This memo tracks a search: for La2O3 (P-3m1), what biaxial strain in the plane normal to [001] brings the shortest interatomic distance to 2.384 Å within 0.004 Å? Each run uses PBEsol in the unnamed plane-wave code. We can run the calculations at -2.38, -2.31, 0, +0.13 and +1.95 % and at no other settings.

At 0 %, the first result is 2.349 Å. So far the result is too low. We know that stretching a crystal usually moves its atoms apart, so that points to +0.13 % as the next setting. It gives 2.351 Å. A linear estimate from the last two points puts the target near +2.275 %, so we run the closest setting, +1.95 %, and get 2.383 Å. Good enough: it is inside the tolerance band around 2.384 Å, so no further runs are needed.